We search 8 crystals of space group C2/c for one with a minimum direct gap of 1.7 eV within 0.1 eV, calculating the minimum direct gap with r2SCAN+rVV10 in VASP for one candidate at a time. All crystal structures are relaxed beforehand with r2SCAN.

The table collects the mean atomic mass of the candidates, which we know before starting.

\begin{tabular}{lr}
\hline
candidate & mean atomic mass (u) \\
\hline
Ta2O5 & 63 \\
MgSiO3 & 20 \\
YTaO4 & 56 \\
VAg3O4 & 55 \\
YTaS4 & 66 \\
AgSbS2 & 73 \\
K2CO3 & 23 \\
Cd2P3I & 74 \\
\hline
\end{tabular}

For crystals of space group C2/c, earlier results link a higher mean atomic mass to a smaller minimum direct gap in most cases, which directs the search.

Starting with K2CO3, we find a minimum direct gap of 4.5 eV. The value exceeds the target, and we choose YTaO4, whose mean atomic mass is higher at 56 u. It gives 4.7 eV. The calculation for YTaO4 runs against the rule of thumb and moves away from the target, so factors besides mean atomic mass play a role. We continue. To bring the value down, we select AgSbS2, whose mean atomic mass of 73 u is higher, and obtain 1.7 eV. This crystal meets the requirement, and no further candidates need checking.